Looking for the pressure that gives AlIn2SbAs2 (P3m1) a mean nearest-neighbour distance of 2.5290 Å (within 0.0040 Å). Using SevenNet-0 in SevenNet 0.13.0. Settings are limited to 0, 2, 4 and 6 GPa. Other values cannot be run.

First calculation at 0 GPa gives 2.6046 Å. So far the value is too high. We know that pressure usually brings the atoms closer together. That points to 4 GPa, which gives 2.5511 Å. From a straight line through the last two results: about 5.7 GPa. Nearest setting, 6 GPa, gives 2.5291 Å. This is within the tolerance of the target. The search ends.